The task is to find the share of Sc replaced by La giving ScAs (rock salt) a Debye temperature of 358 K, to within 6 K. Runs are done with PBEsol in VASP. The available settings are limited to 0, 25, 50, 75 and 100 %.

Starting at 50 % gives 323 K.

This falls short of the target. To learn the direction, we run at 25 % and get 356 K. The target, 358 K, is met within tolerance. Search complete.